Using PBEsol in the unnamed plane-wave code, the maximum zone-centre phonon frequency without LO shift is calculated for candidates from 12 crystals of space group Imm2 in turn until one lies within 20 cm⁻¹ of 851 cm⁻¹.

Earlier calculations give the bulk modulus for every candidate, as shown in the following table.

```
candidate,bulk modulus (GPa)
Al3AsP2,82
MgBe4Se4S,74
VWN2,386
ZnCdHgS3,66
GaIn2Bi3,38
In3AsP2,63
Cu2GeTe3,58
CuSi2P3,105
Zr3Ge3N8,182
In5Sb2As3,50
ZrTiVN3,283
Ga3AsP2,80
```

To steer the search, the trend from earlier results for crystals of space group Imm2 is used. Where the bulk modulus is higher, the maximum zone-centre phonon frequency without LO shift is mostly higher as well. The first candidate is MgBe4Se4S, with a maximum zone-centre phonon frequency without LO shift of 593 cm⁻¹. Below target. Next is Zr3Ge3N8, chosen for its higher bulk modulus (182 GPa), with the result 854 cm⁻¹. After two runs, Zr3Ge3N8 gives 854 cm⁻¹ and meets the target.